## Locating a wanted band gap among crystals of four elements

Which of the 10 crystals of four elements reaches a band gap of 2.55 eV, within 0.20 eV, follows from calculations with r2SCAN in GPAW, run for one candidate at a time. The crystal structures come from an earlier relaxation with a different method, LDA.

The table below gives the known mean atomic mass for all candidates.

| candidate | structure | mean atomic mass (u) |
|---|---|---|
| LuAlGa2S6 | R3 | 53.4 |
| ScGaIn2O6 | R3 | 44.0 |
| WMoSi2Ge2 | C2/m | 80.2 |
| Ba2TiSnO6 | Fm-3m | 53.7 |
| GaInBiAs | P3m1 | 117.1 |
| KLaZr2O6 | I-42m | 45.6 |
| Sr2ZrPbO6 | P4/mmm | 57.0 |
| Al2GaInO6 | R3 | 33.5 |
| AlGa2InS6 | R3 | 47.4 |
| NaAg2PS4 | I-42m | 49.7 |

Earlier results for crystals of four elements show that those with a higher mean atomic mass mostly have a smaller band gap. This guides the choice of candidates.

KLaZr2O6 comes first and gives 4.43 eV.

Since the value lies above the target, the search picks WMoSi2Ge2, whose mean atomic mass of 80.2 u is higher. It gives 0.00 eV.

A straight line through the last two results puts the target at a mean atomic mass of about 60.3 u. Among the remaining candidates, Sr2ZrPbO6 comes nearest (57.0 u) and gives 2.59 eV.

The search ends with Sr2ZrPbO6, which gives 2.59 eV and so meets the target of 2.55 eV. It took three runs.